# Li2TaNbO6 (C2): setting minimum direct gap by biaxial strain in the (100) plane

Target for Li2TaNbO6 (C2): minimum direct gap of 3.93 eV, tolerance 0.01 eV. The setting varied is biaxial strain in the (100) plane. Calculations use PBEsol in VASP. The grid of settings is fixed at -1, 0, +1 and +2 %, so every run has to use one of these.

The starting run, at 0 %, yields 3.82 eV. Result too low, direction unknown. At +2 %: 3.94 eV. This result is close enough to 3.93 eV, and the search ends. An interpolation puts exactly 3.93 eV at roughly +1.83 %.